## Finding the share of Sr replaced by Ca at which SrMg2 (P6_3/mmc) reaches a target density

The goal is to find the share of Sr replaced by Ca that brings the density of SrMg2 (P6_3/mmc) to 2.34 g/cm³, with a tolerance of 0.03 g/cm³. Each run is a PET-MAD-S 1.6 calculation in UPET. Keep in mind that runs exist for 0, 25, 50, 75 and 100 % only.

Our first run is at 100 %. The result is 1.71 g/cm³. With 50 %, the next run gives 2.05 g/cm³. This is the only direction left, because the first run used the last setting at one end of the range and its value was too low.

A straight line through the last two runs reaches the target at about 7 %. The nearest available setting is 0 %, which gives 2.34 g/cm³. This is within the tolerance, so the search ends here.